A screen of crystals that contain chlorine by band gap

To find a crystal with a band gap of 6.28 eV, within 0.20 eV, candidates from a set of 14 crystals that contain chlorine are calculated one by one. The calculations use PBEsol in Elk. All crystal structures in this set come from an earlier relaxation with r2SCAN.

The following table shows the mean atomic mass of all candidates, known in advance.

\begin{tabular}{lr}
\hline
candidate & mean atomic mass (u) \\
\hline
CsSnBrCl2 (P4/mmm) & 80.48 \\
Cs2PbCl6 (Fm-3m) & 76.19 \\
Rb2LaAgCl6 (Fm-3m) & 63.04 \\
NaLiCl2 (P4/mmm) & 25.21 \\
TiCl2 (fluorite) & 39.59 \\
AgCl (rock salt) & 71.66 \\
LiCdCl3 (cubic perovskite) & 45.14 \\
NaCdCl3 (cubic perovskite) & 48.35 \\
NaAgCl2 (R-3m) & 50.44 \\
K2NaAsCl6 (Fm-3m) & 38.88 \\
KAgCl2 (P-3m1) & 54.47 \\
LiCl (rock salt) & 21.20 \\
K2SnCl6 (Fm-3m) & 45.51 \\
NaAgCl2 (P3m1) & 50.44 \\
\hline
\end{tabular}

Among crystals that contain chlorine, earlier results suggest that the band gap mostly falls as the mean atomic mass rises. The search uses this to choose the next candidate.

The search begins with K2NaAsCl6, which gives 3.02 eV.

To bring the result up, the search picks a crystal with a lower mean atomic mass: LiCl (21.20 u). It gives 6.29 eV.

This crystal fits the search, and no further candidates are needed.